**Searching over share of Sn replaced by Pb for a target lattice parameter c in Sn (I4_1/amd)**

I looked for the share of Sn replaced by Pb at which Sn (I4_1/amd) has a lattice parameter c of 3.3330 Å, allowing 0.0070 Å either way, and used PET-MAD-S 1.6 in UPET 0.3.1 for every run. The settings are limited to 0, 25, 50, 75 and 100 %, so any run has to use one of them.

At 25 %, the first run gave 3.2509 Å. The result lies below the target, but one run says nothing about the direction, so I added a run at 50 %. That gave 3.2722 Å. That moved toward the target without reaching it. I continued to 75 % and got 3.3115 Å. Drawing a straight line through the last two results, I expected the target near 89 %. The closest setting I could use was 100 %, which gave 3.3298 Å. Since this lies within the tolerance, no further runs were needed. The search took four runs in total.